This search covers 10 films that contain tin, and the aim is an electron affinity of 5.19 eV within 0.20 eV. Candidates are calculated one by one with PBE+D3(BJ) in VASP 6.6.1. Relaxation of the crystal structures had been done beforehand with PBEsol.

Earlier calculations give the band gap of each candidate, as listed below.

| candidate | crystal structure | film | band gap (eV) |
|---|---|---|---|
| MgSnN2(11-20) | R3m | 5.1 Å | 0.150 |
| MgSnO3(0001) | R-3 | 18.8 Å | 2.904 |
| SiSn3(11-20) | P3m1 | 8.8 Å, H-capped | 1.170 |
| MgGe3SnO8(100) | – | 10 Å, Sn at the surface | 3.391 |
| Cd2SnO4(010) | Pbam | 10.0 Å | 0.728 |
| SnC(11-20) | wurtzite | 5.3 Å, H-capped | 3.013 |
| Sn3N4(0001) | P6_3/m | 6.9 Å | 0.220 |
| Sn3PbO8(010) | Cmmm | 10.3 Å | 0.328 |
| GeSn(110) | zinc blende | 8.6 Å, H-capped | 0.736 |
| GeSnO4(001) | P2_1/c | 9.8 Å | 0.872 |

Guiding the choice is a trend seen in earlier results for films that contain tin, where a larger band gap mostly goes with a smaller electron affinity. For SnC(11-20), the first candidate, the electron affinity comes out as 1.99 eV. This is too low, so a crystal with a smaller band gap is next: Sn3PbO8(010), with 0.328 eV. It gives 6.84 eV. Linear estimation from the last two results suggests a band gap of about 1.241 eV. With 1.170 eV, SiSn3(11-20) is the nearest candidate left. It yields 3.50 eV. Drawing a straight line through the two latest results gives a band gap of about 0.744 eV. Among the remaining crystals, GeSn(110) (0.736 eV) is nearest, with a result of 3.74 eV. Too low. Next comes Cd2SnO4(010), whose band gap is smaller, at 0.728 eV, and its result is 5.16 eV. With 5.16 eV, Cd2SnO4(010) meets the target of 5.19 eV, after five runs.